## Finding the strain along [0001] under uniaxial stress that gives Mg4SiSnO8 (P3m1) the wanted volume per atom

In this exercise, the strain along [0001] under uniaxial stress is varied until the volume per atom of Mg4SiSnO8 (P3m1) lies within 0.01 Å³ of 11.39 Å³. The volume per atom is calculated with PBEsol in ABINIT. The settings that can be run are 0, +0.5, +1 and +1.5 %, and nothing in between.

Starting at +0.5 %, the result is 11.34 Å³. So far the result is too low, and it is known that stretching a crystal usually gives it more volume. The search therefore continues with +1.5 % and obtains 11.39 Å³. The target of 11.39 Å³ is now met within the tolerance, and the search is complete.